The question here is at which share of In replaced by Al the band gap of In2BAs2P (I-4m2) reaches 0.76 eV, to within 0.03 eV. We answer it with PBE calculations in GPAW. The set of possible runs is fixed: 0, 50, 75 and 100 %.

The search begins with a run at 0 %, giving 0.00 eV. With the first run at the end of the available range and its result too low, the search can only move one way. Next is 50 %, which gives 0.50 eV. The linear estimate based on the last two results is about 76 %, so the next run is at 75 %, the nearest available setting. It gives 0.75 eV. That is within the tolerance, and the search is complete.